# Screening crystals of two elements by effective electron mass

Among 8 crystals of two elements, we look for one whose effective electron mass is 0.17 mₑ, to within 0.01 mₑ. Each candidate is calculated in turn with PBE, using Elk 10.4.9. The crystal structures had been relaxed beforehand with another method, PBEsol.

Earlier calculations give the minimum direct gap of every candidate. These values are collected in the following table.

```
candidate  structure  minimum direct gap (eV)
CdSe        wurtzite                      0.7
ZrO2        fluorite                      3.9
CaSe       rock salt                      2.9
RbI        rock salt                      3.9
MgS        rock salt                      3.8
SrTe       rock salt                      2.4
In2O3          P-3m1                      0.8
GaN         wurtzite                      2.0
```

For crystals of two elements, previous results indicate that the minimum direct gap and the effective electron mass tend to rise together, those with a larger minimum direct gap mostly having a larger effective electron mass. We use this to pick candidates.

The first candidate is MgS, whose effective electron mass comes out as 0.35 mₑ.

To bring the value down, we move to a smaller minimum direct gap and take CaSe, at 2.9 eV. The calculation gives 0.38 mₑ.

Contrary to the rule of thumb, CaSe lies further from the target. Evidently the minimum direct gap is not the whole story, and we continue. Since the value is too high, the next candidate is GaN, with a smaller minimum direct gap of 2.0 eV. Its result is 0.17 mₑ.

This is the crystal we sought: GaN, with 0.17 mₑ, found after three runs.